**Selection among crystals of space group Imm2 by maximum zone-centre phonon frequency without LO shift**

Candidates: 11 crystals of space group Imm2. The maximum zone-centre phonon frequency without LO shift of each is calculated in turn with PET-OMAD-S in UPET until one reaches 354 cm⁻¹ within 20 cm⁻¹. For each candidate, volume per atom is already available from earlier calculations:

```
candidate    volume per atom (Å³)
HfTi7N4                     12.43
Zn3Hg2SeS4                  22.07
AlGa2SbAs2                  24.71
Re3WB8                       9.07
AlGaInSb3                   30.65
TiSnAs2Te2                  22.77
Ga2In3As2P3                 24.25
HfMoAs2                     17.37
VWN2                         9.27
HfTaWC3                     11.05
LiCuB2C2                     8.11
```

For crystals of space group Imm2, earlier results show that those with a larger volume per atom mostly have a lower maximum zone-centre phonon frequency without LO shift. The next candidate is chosen on this basis. First run: LiCuB2C2, giving 1123 cm⁻¹. The last value is too high. Moving to a larger volume per atom, the next candidate is AlGa2SbAs2, with 24.71 Å³. It gives 348 cm⁻¹. This crystal is the one sought. The search is complete.